**Locating the thickness of a film with (110) faces at which Na2S (antifluorite) reached the desired ionisation energy**

The search concerned Na2S (antifluorite): at which thickness of a film with (110) faces would its ionisation energy be 4.849 eV, within 0.005 eV? It was carried out with LDA in VASP. Calculations could be performed at 6.8, 11.3, 15.8 and 20.3 Å, and at these settings alone.

The value obtained in the first run, at 6.8 Å, was 4.729 eV. A value that was too low came from the first run, which had used the outermost setting. This left settings on a single side, and the run with 15.8 Å that came next gave 4.838 eV. The last step had gone the right way but not far enough, so the next run went further, to 20.3 Å, and gave 4.850 eV. This lay within the tolerance of the target, and the search ended there after three runs.